For Mg2SnS3 (P-3m1), the thickness of a film with (10-10) faces required to bring the electron affinity to 2.94 eV, within 0.02 eV, was established by a series of r2SCAN calculations with VASP. The search is limited to the values 6.6, 9.8, 13.1 and 16.4 Å, at which calculations can be performed.

A value of 3.02 eV resulted from the initial run at 9.8 Å. A second run at 16.4 Å was made to determine the direction, since the first value was too high. It yielded 2.90 eV. As the results at 9.8 Å and 16.4 Å enclose the target, the next calculation was carried out at 13.1 Å, which gave 2.95 eV. The target of 2.94 eV is thus met within the tolerance, and the search was concluded after three runs.